Target: a density of 4.698 g/cm³ for Si2GeSnC2 (P3m1), within 0.010 g/cm³. Setting: biaxial strain in the (0001) plane. Method: PBEsol in GPAW. Calculations are available only at 0, +0.75, +1.5 and +2.25 %.

We start at 0 %. This gives 4.851 g/cm³. The current result is too high. It is known that stretching a crystal usually lowers its density. The search therefore moves to +1.5 %, which gives 4.734 g/cm³. Drawing a straight line through the last two results points to about +1.96 %. At the nearest setting, +2.25 %, the result is 4.677 g/cm³. Results for +1.5 % and +2.25 % enclose the target of 4.698 g/cm³. These settings are neighbours, and both miss the tolerance. The best result is 4.677 g/cm³, for +2.25 %. Interpolating linearly gives an estimate of about +1.97 %.